## A target elastic constant C11 among crystals of space group R-3

The search covers 13 crystals of space group R-3 for an elastic constant C11 of 387.9 GPa, within 10.0 GPa. Each candidate is run separately with r2SCAN in the unnamed code. The table lists the volume per atom of each candidate, as known from earlier calculations.

```
candidate  volume per atom (Å³)
ScAlO3                     10.0
Al6Ru                      14.8
Lu3AlO6                    12.4
MgSnO3                     11.3
TiNiO3                     10.0
Ba2LaSbO6                  16.2
MgGeO3                      9.7
La2MnNiO6                  11.5
MnNiF6                     11.4
La2MnCdO6                  12.9
Al3InO6                    10.0
MgTiO3                     10.2
MgSiO3                      8.8
```

Since a larger volume per atom has mostly meant a lower elastic constant C11 for crystals of space group R-3 in earlier results, the next candidate is picked by its volume per atom.

The first candidate, MgSnO3, gives 307.6 GPa. To go up, the next choice is MgGeO3, whose volume per atom of 9.7 Å³ is smaller. It gives 382.7 GPa. With this result the search has found its crystal, after two runs.